Among 11 films that contain phosphorus, we searched for one with a net spin moment per atom of 0.46 μB to within 0.04 μB. Each candidate was calculated in turn with PBEsol as implemented in Quantum ESPRESSO 7.5. For each candidate, the density of states near the Fermi level has been calculated previously. The values are collected below.

```
candidate         crystal structure                     film  DOS within 0.2 eV of the Fermi level (states/eV per atom)
Ca3Co6As4P2(101)                  –   11 Å, P at the surface                                                      0.676
Mn2CoNiP2(100)               Pmn2_1                    5.1 Å                                                      0.706
FeCo2WP2(100)                Pmn2_1                    5.4 Å                                                      0.943
CrPdSbP(10-10)                    –    7 Å, P at the surface                                                      0.585
CaCoNiP2(100)                 I-4m2                    7.7 Å                                                      0.573
Mn3BP2(100)                       –    8 Å, B at the surface                                                      0.722
SrCo2P2(101)                 I4/mmm                    7.1 Å                                                      0.513
FeCoP(001)                     Pnma                    6.5 Å                                                      0.832
Mn4AsP3(100)                      –  10 Å, As at the surface                                                      0.810
BaMn2P2(101)                 I4/mmm                   10.8 Å                                                      0.695
Mn4BP3(100)                       –   10 Å, B at the surface                                                      0.634
```

In earlier results for films that contain phosphorus, crystals whose density of states near the Fermi level is higher mostly have a larger net spin moment per atom. We rely on this trend when selecting candidates.

Mn4BP3(100) was calculated first and gave a net spin moment per atom of 0.76 μB.

Since the value was above the target, we chose a crystal with a lower density of states near the Fermi level. The choice was SrCo2P2(101), at 0.513 states/eV per atom, which gave 0.00 μB.

A linear estimate based on the last two results points to a density of states near the Fermi level of about 0.586 states/eV per atom. The next candidate was therefore CrPdSbP(10-10), at 0.585 states/eV per atom, which gave 0.64 μB.

Drawing a straight line through the last two results gives a density of states near the Fermi level of about 0.565 states/eV per atom for the target. We chose CaCoNiP2(100), at 0.573 states/eV per atom, and obtained 0.00 μB.

After four runs, no candidate met the search criterion. The values obtained, together with the selection rule, place the density of states near the Fermi level of the sought crystal between 0.573 states/eV per atom and 0.585 states/eV per atom. No remaining untested crystal has a density of states near the Fermi level in that range. The nearest value, 0.64 μB, was obtained for CrPdSbP(10-10).